At which biaxial strain in the (001) plane the volume per atom of Ta2WMo2 (I4mm) reaches 16.4 Å³, within 0.1 Å³, is determined below by a series of PET-OMat-S calculations in UPET. The available runs are restricted to the settings -1.5, -0.75, 0, +0.75 and +1.5 %.

A first calculation at 0 % gives 16.7 Å³. The last value was too high. Because stretching a crystal usually gives it more volume, the search continued at -0.75 %, where the value is 16.6 Å³. Drawing a straight line through the two most recent results gives about -2.25 % for the target. The run at -1.5 %, the nearest available setting, gives 16.4 Å³. With this result the target of 16.4 Å³ is met within the tolerance, and the search ends.